Determination of the biaxial strain in its plane at which CoCl2 (single layer) attains a specified electron affinity

The aim is to find the biaxial strain in its plane at which CoCl2 (single layer) has an electron affinity of 4.012 eV, to within 0.004 eV. Calculations were performed with HSE06 using VASP 6.6.1. The geometries used here were obtained from an earlier relaxation with PBE. Calculations are available only at the following settings: 0, +1.2, +2.4 and +3.6 %.

The first run, at +2.4 %, gives 4.060 eV.
This is above the target. Since one run does not show which direction to take, a second run is made at +1.2 %, giving 4.034 eV.
A straight line through the last two runs reaches the target at about +0.2 %. The nearest available setting is 0 %, which gives 4.011 eV.
This value lies within the tolerance of the target, and the search stops after three runs.